The question here is at which share of P replaced by N the density of InP (zinc blende) reaches 4.792 g/cm³, within 0.100 g/cm³, and calculations with PBEsol in VASP are used to answer it. The calculations, however, can be carried out only at the settings 0, 25, 50, 75 and 100 %, and the answer must therefore be sought among these values.

The search opens with a run at 50 %, which gives 5.694 g/cm³.

The result exceeds the target. With only one run it is not yet known which way the setting should change, so a second run follows at 25 %, and it yields 5.205 g/cm³.

The last two runs, joined by a straight line, suggest that the target is reached at about 4 %. We therefore take 0 %, the nearest setting, and obtain 4.768 g/cm³.

The value is within the tolerance, so the search stops at this point.